For Si3N4 (P6_3/m), the mean nearest-neighbour distance is to reach 1.983 Å, within 0.020 Å. The share of Si replaced by Sn needed for this is found with PBEsol calculations in the unnamed plane-wave code. The available runs are limited to 0, 16.7, 66.7, 83.3 and 100 %.

The first run, at 83.3 %, gives 1.949 Å.
The result is too low, but one run cannot show which way to move. A second run at 16.7 % gives 1.753 Å.
A linear estimate from the last two runs puts the target near 95 %. The closest available setting is 100 %, which gives 2.030 Å.
The settings 83.3 % and 100 % are neighbours. The target of 1.983 Å lies between their results. Neither result is within the tolerance. The closest is 83.3 %, with 1.949 Å. A straight line between the two results reaches the target at about 90 %.